The workflow varies the pressure for Pd (fcc). It stops when the calculated mean nearest-neighbour distance is within 0.0040 Å of 2.7032 Å. All runs use r2SCAN in the unnamed plane-wave code. Runs are possible only at the following settings: 0, 5, 10, 15 and 20 GPa.

The search starts at 0 GPa. The result is 2.7637 Å. The current value is too high. It is known that pressure usually brings the atoms closer together. The search therefore moves to 5 GPa, which gives 2.7405 Å. The last two results define a straight line. This line meets the target at about 13.0 GPa. The next run uses the nearest setting, 15 GPa, and gives 2.7021 Å. The result is close enough to the target. The search finishes after three runs.